The band gap of crystals that contain sodium and the search for a set value

The task: find, among 10 crystals that contain sodium, one with a band gap of 3.1 eV, to within 0.2 eV. Each candidate is calculated separately with PBEsol in Quantum ESPRESSO 7.5. The table lists the formation energy for each candidate. These values come from earlier calculations.

| candidate | structure | formation energy (eV/atom) |
|---|---|---|
| NaInF4 | R-3m | −2.6141 |
| Na2LiScF6 | Fm-3m | −3.2402 |
| Na2ScInF6 | Fm-3m | −2.8150 |
| NaBBr4 | Cmcm | −0.9778 |
| Cs2NaCoF6 | Fm-3m | −2.4592 |
| NaTiBrN | R3m | −1.1139 |
| Na6InAuS4 | R-3 | −0.7368 |
| Na2NbSbO6 | P4/mmm | −2.0443 |
| NaVZnO4 | Cmcm | −2.0669 |
| NaInH4 | R-3m | 0.1917 |

Among crystals that contain sodium, earlier results link formation energy and band gap: those with a higher formation energy mostly have a smaller band gap. This helps us pick. We calculate NaTiBrN first. It gives 0.0 eV. This is too low. So the next crystal should have a lower formation energy. We take NaInF4, with formation energy −2.6141 eV/atom. It gives 4.2 eV. From a straight line through the two most recent points, a formation energy of about −2.2212 eV/atom is expected to meet the target. Among those left, NaVZnO4 (−2.0669 eV/atom) is nearest, and its result is 3.2 eV. This is the crystal we wanted. It took three runs.